### Finding the strain along [11-20] under uniaxial stress that gives TiSn2Se4S2 (P3m1) a target volume per atom

The question is at which strain along [11-20] under uniaxial stress the volume per atom of TiSn2Se4S2 (P3m1) reaches 22.903 Å³, within 0.020 Å³. I answered it with PBE+D3(BJ) calculations in VASP. You can't pick an arbitrary value here. Runs are possible only at -2, -1, 0, +1 and +2 %.

At 0 % the result is 23.024 Å³. At this point the result is too high. The physics helps here: stretching a crystal usually gives it more volume. So -2 % is the sensible next step, and it returns 22.797 Å³. A straight line through the last two runs reaches the target at about -1.1 %. The nearest available setting is -1 %, which gives 22.913 Å³. That is within the tolerance, so the search stops here.